Goal: the biaxial strain in the (100) plane where W4SeS7 (Cm)'s mean nearest-neighbour distance comes to 2.410 Å, within 0.001 Å. Calculations are done with PET-OMat-S+D3(BJ) in UPET 0.3.1. Runs are possible only at -3.6, -2.4, -1.2 and 0 %.

First run: 0 %. Result: 2.417 Å. The current value is too high. Physics tells us that stretching a crystal usually moves its atoms apart. This points to −1.2 %, which gives 2.410 Å. That is close enough. The search took two runs.